The question is at which biaxial strain in the (001) plane the minimum direct gap of KBaZrNbO6 (F-43m) reaches 2.174 eV, within 0.005 eV. I answered it with LDA calculations in SIESTA. The choice is limited to -0.8, 0, +0.8 and +1.6 %, so any answer has to be one of those.

Starting at 0 %, the run gives 2.212 eV. Too high, but a single run doesn't show the trend. A second run at +1.6 % gives 2.133 eV. The linear estimate through the last two runs is about +0.77 %. Running the nearest setting, +0.8 %, gives 2.172 eV. So +0.8 % does it, with 2.172 eV. That took three runs in total.